The question was which strain along [110] under uniaxial stress brings the transverse strain of BN (zinc blende) to −0.263 %, give or take 0.030 %. I answered it with PBE runs in the unnamed plane-wave code. Keep in mind that the settings are limited to -2.4, -1.2, +1.2 and +2.4 %.

First I tried −2.4 %. The result was 0.253 %. The value so far is too high. We know that a crystal that is stretched in one direction usually shrinks across it. So I tried −1.2 % next. It gives 0.126 %. A straight line through the last two runs reaches the target at about +2.5 %. The nearest available setting is +2.4 %. It gave −0.254 %. This lies within the tolerance of the target. The search took three runs.

Here are all the runs, in the order I made them.

\begin{tabular}{lr}
\hline
strain (\%) & transverse strain (\%) \\
\hline
-2.4 & 0.253 \\
-1.2 & 0.126 \\
2.4 & -0.254 \\
\hline
\end{tabular}